# The density of Ga2In2Te3Se (Pmm2) as a function of pressure: locating a target value

This protocol describes a search for the pressure at which the density of Ga2In2Te3Se (Pmm2) equals 7.022 g/cm³ within 0.020 g/cm³. All runs use PBEsol in VASP. Keep in mind that calculations are possible at 0, 1.5, 3 and 4.5 GPa and at no other settings.

At 0 GPa, the first calculation gives 6.673 g/cm³.

Known from physics: pressure raises the density. With the current value too low, the search moves to 3 GPa and obtains 7.015 g/cm³.

That is close enough to the target, and no further run is needed.